Tuning the band gap of Si2N2O (Cmc2_1) by strain along [100] under uniaxial stress

Using VASP 6.6.1 with r2SCAN+rVV10, I determine at which strain along [100] under uniaxial stress the band gap of Si2N2O (Cmc2_1) is 5.445 eV, to within 0.020 eV. All structures used here had first been relaxed with LDA. My calculations are restricted to the settings -2, -1, 0, +1 and +2 %, so I cannot evaluate any value in between.

At 0 %, the first calculation yields 5.529 eV.

The result exceeds the target. To see which way to move, I make a second run at -1 %, which gives 5.606 eV.

A straight line through the last two runs reaches the target at about +1.1 %. The nearest available setting is +1 %, which gives 5.443 eV.

That meets the target of 5.445 eV within the tolerance, and the search ends after three runs.